The target is a mean nearest-neighbour distance of 2.0337 Å, within 0.0400 Å. The candidates are 12 crystals that contain tin. Each run uses revPBE in GPAW 26.7.0 on one candidate. The candidates and their known mean atomic mass are listed below.

```
candidate                  mean atomic mass (u)
GeSn (zinc blende)                         95.7
Y2MgAg2Sn (P3m1)                           89.4
PtSn2 (fluorite)                          144.2
Mg3Sn (Cu3Au type)                         47.9
Ge2Sn (P3m1)                               88.0
Si6GeSn (R3m)                              45.0
SnSiO4 (F-43m)                             35.1
SnC (wurtzite)                             65.4
Ni2CuSn (F-43m)                            74.9
SnPbO3 (cubic perovskite)                  74.8
SnPbTeSe (R3m)                            133.1
HfSnO4 (P-4m2)                             60.2
```

Within crystals that contain tin, the mean nearest-neighbour distance is mostly larger where the mean atomic mass is higher. This rule from earlier results directs the search.

The first candidate is SnSiO4. Its mean nearest-neighbour distance comes out as 1.6851 Å. This result is too low. A crystal with a higher mean atomic mass is therefore next. This is HfSnO4, with a mean atomic mass of 60.2 u. It gives 2.0604 Å. The target of 2.0337 Å is reached within the tolerance. This crystal is the answer, found after two runs.